# Dependence of the density of states near the Fermi level of Ti (hcp) on thickness of a film with (10-11) faces

We searched for the thickness of a film with (10-11) faces at which the density of states near the Fermi level of Ti (hcp) equals 0.662 states/eV per atom to within 0.008 states/eV per atom. All runs used HSE06 as implemented in the unnamed code. The crystal structures had been relaxed beforehand with a different method, r2SCAN. The accessible settings are restricted to 6.6, 11, 15.4 and 19.8 Å.

At 15.4 Å, the first calculation gave 0.686 states/eV per atom. The value was too high, but one run cannot show the direction. We therefore ran a second calculation at 11 Å and obtained 0.784 states/eV per atom.

The last change moved away from the target. We therefore turned to 19.8 Å, on the other side, and obtained 0.667 states/eV per atom. This meets the tolerance. In total, the search required three runs.